**A density to order: choosing from crystals that contain antimony**

The task: find among 12 crystals that contain antimony one whose density is 4.28 g/cm³, within 0.20 g/cm³. I worked through the candidates one at a time with SevenNet-0 in SevenNet 0.13.0.

For every candidate, the mean atomic mass is already known:

| candidate | structure | mean atomic mass (u) |
|---|---|---|
| Sc2GaSbTe5Se | Pm | 99.84 |
| AlGaSbN | P-6m2 | 58.12 |
| Al3In3SbAs4P | Cm | 73.15 |
| AlIn2Sb2As | P3m1 | 95.84 |
| Sb2SeO2 | I4/mmm | 70.90 |
| Al6Ga2SbP7 | Cm | 39.99 |
| Al5GaSb6 | P3m1 | 77.93 |
| Al4SbAs2P | Cm | 51.31 |
| CaFe4Sb12 | Im-3 | 101.45 |
| Al4Sb3P | Amm2 | 63.02 |
| Ga3InSb2P2 | R3m | 78.68 |
| TaNb2SbC2S2 | Pmn2_1 | 72.08 |

In earlier results for crystals that contain antimony, a higher mean atomic mass is mostly paired with a higher density. I used that pattern to decide which candidate to try.

I began with Ga3InSb2P2 and got 4.90 g/cm³. That is too high, so next comes a crystal with a lower mean atomic mass: Sb2SeO2, with 70.90 u. It gives 6.81 g/cm³. The rule of thumb failed for Sb2SeO2, whose result moved away from the target. So the mean atomic mass is only part of the picture, and I continued. Since the value is too high, I chose Al6Ga2SbP7, with a mean atomic mass of 39.99 u, which is lower. The result is 3.06 g/cm³. By a straight line through the last two points, the target should lie at a mean atomic mass near 50.05 u. I chose Al4SbAs2P (51.31 u) and got 3.54 g/cm³. That is too low, so next comes a crystal with a higher mean atomic mass: AlGaSbN, with 58.12 u. It gives 4.38 g/cm³. This crystal fits the target of 4.28 g/cm³, and I stopped there after five runs.